At which pressure does the band gap of ZnTe (zinc blende) come to 2.27 eV, within 0.01 eV? I settle this with HSE06@PBE calculations in GPAW. For the structures, I used those obtained earlier by relaxation with PBEsol. I can run the calculations only at the following settings: 0, 0.5, 1, 1.5 and 2 GPa.

I start at 0 GPa. The result is 2.20 eV. 1 GPa is my second choice: the first run sat at one end of the available settings and returned a value that was too low, so the remaining options all lie on one side. The run with 1 GPa gives 2.31 eV. From a straight line through the last two results, I expect the target near 0.64 GPa. At 0.5 GPa, the nearest setting I can use, the result is 2.25 eV. No available setting meets the tolerance. The target of 2.27 eV lies between the results for 0.5 GPa and 1 GPa, which are neighbouring settings, but neither result is close enough. The closer of the two is 0.5 GPa, at 2.25 eV. A straight line between the two results reaches 2.27 eV at about 0.67 GPa.